The task was to find the pressure that brought the volume per atom of InNiCu (P3m1) to 13.117 Å³, within 0.060 Å³. Each run was a PBEsol calculation done in GPAW 26.7.0. We could only run calculations at 0, 5, 10 and 15 GPa, so we limited the search to these settings.

The first run, at 0 GPa, gave 13.935 Å³. At this point the value was too high. We knew that pressure lowers the volume per atom, so we chose 10 GPa as the next setting, on the side that this pointed to. It gave 13.085 Å³. This was within the tolerance, so the search stopped here. For reference, interpolation between the runs suggested that exactly 13.117 Å³ lay at about 9.62 GPa.